The aim is to find the biaxial strain in the (0001) plane that brings the volume per atom of AlBSbAs (R3m) to 21.94 Å³, within a tolerance of 0.05 Å³. The calculations are carried out with PBE in VASP 6.6.1. No settings other than -0.75, 0, +0.75 and +1.5 % could be computed in this series.

The series began at -0.75 %, with a result of 21.34 Å³. The present result is too low, and because stretching a crystal usually gives it more volume, the appropriate side of the range is clear. The next run, at 0 %, returned 21.57 Å³. A straight line through the last two runs reaches the target at about +1.21 %. The nearest available setting, +1.5 %, gave 22.05 Å³. With the target between the values at 0 % and +1.5 %, the intermediate setting +0.75 % was tried. It gave 21.81 Å³. The target of 21.94 Å³ is bracketed by the results for +0.75 % and +1.5 %, which are neighbours among the available settings. Both miss the tolerance, so no setting is accepted. The result for +1.5 % is the closest, at 22.05 Å³. By linear interpolation the target would be reached at about +1.16 %.

All runs mentioned so far are summarised below, in the order they were made.

```
strain (%)  volume per atom (Å³)
-0.75                      21.34
0                          21.57
1.5                        22.05
0.75                       21.81
```